The task is to find the biaxial strain in the (0001) plane that gives InN (wurtzite) a mean nearest-neighbour distance of 2.185 Å, to within 0.001 Å. The runs use PET-OMAD-S in UPET 0.3.1. Calculations are available only at the following settings: 0, +1.5, +3 and +4.5 %.

A first calculation at 0 % yields 2.159 Å. So far the result is too low. It is known that stretching a crystal usually moves its atoms apart. The search therefore continues with +3 % and obtains 2.180 Å. The last step did not go far enough. At +4.5 % the result is 2.185 Å. That falls within the tolerance, which ends the search. It took three runs in total.

For reference, the runs are repeated below in the sequence in which they were performed.

| strain (%) | mean nearest-neighbour distance (Å) |
|---|---|
| 0 | 2.159 |
| 3 | 2.180 |
| 4.5 | 2.185 |